Our goal is a crystal with a maximum zone-centre phonon frequency without LO shift of 375 cm⁻¹, allowing 20 cm⁻¹ either way. There are 14 crystals of two elements to choose from, and each calculation, done with LDA in GPAW 26.7.0, covers one of them. We start from the volume per atom of the candidates, which earlier calculations provide:

| candidate | volume per atom (Å³) |
|---|---|
| LaGa2 (P6/mmm) | 22.556 |
| PdSi2 (fluorite) | 15.621 |
| HfB2 (P6/mmm) | 9.527 |
| NbS (NiAs type) | 14.804 |
| GaSe (P6_3/mmc) | 23.618 |
| GeSn (NiAs type) | 22.758 |
| Ag3Bi (Cu3Au type) | 18.934 |
| CoN (zinc blende) | 9.083 |
| MnRh (CsCl type) | 12.958 |
| Mg2Ge (antifluorite) | 20.732 |
| ScAg (CsCl type) | 18.595 |
| BaGe2 (CdI2 type) | 26.319 |
| ZnNi (P4/mmm) | 11.012 |
| NbC (rock salt) | 10.761 |

Among crystals of two elements, a larger volume per atom has mostly gone with a lower maximum zone-centre phonon frequency without LO shift in earlier results, which tells us where to look.

We start with CoN, which gives 669 cm⁻¹. Too high a result points to a larger volume per atom, and ScAg, at 18.595 Å³, is calculated next, yielding 172 cm⁻¹. A linear estimate from the last two results suggests a volume per atom of roughly 14.710 Å³. We take NbS, whose volume per atom of 14.804 Å³ is nearest, and get 408 cm⁻¹. Drawing a straight line through the last two points, we expect the target near a volume per atom of 15.334 Å³. The closest candidate left is PdSi2, at 15.621 Å³. Its result is 275 cm⁻¹. At this point the exercise has a clear outcome. Following the rule, the wanted crystal should have a volume per atom from 14.804 Å³ to 15.621 Å³, but no untried candidate lies in that interval. Of the crystals we did compute, NbS came nearest, with 408 cm⁻¹. In all, the search took four runs.